### ZrHf2WC4 (C2/m): setting the volume per atom by biaxial strain in the (100) plane

Sought here is the biaxial strain in the (100) plane that gives ZrHf2WC4 (C2/m) a volume per atom of 11.65 Å³ within 0.01 Å³. The values come from PBEsol in GPAW 26.7.0. Runs are possible only at -1.5, -1, -0.5 and 0 %.

The search begins at 0 %, with a result of 11.73 Å³.

The value so far is too high. Since stretching a crystal usually gives it more volume, the next run moves to -0.5 %, which gives 11.65 Å³. The target of 11.65 Å³ is met within the tolerance, and the search is complete after two runs.